The formation energy of Cd5SeS4 (Imm2) is to reach −0.956 eV/atom, within 0.008 eV/atom, by choice of the share of Cd replaced by Zn. Runs use r2SCAN in VASP. Runs are possible only at the following settings: 0, 20, 60, 80 and 100 %.

Starting at 0 % gives −0.784 eV/atom. Because the first run, at the end of the range, already came out too high, the search moves to the remaining side and continues with 60 %: −0.873 eV/atom. The step moved toward the target but fell short. At 80 % the result is −0.909 eV/atom. Right direction, too short a step. The next run, at 100 %, gives −0.951 eV/atom. This meets the target within the tolerance. The search ends after four runs.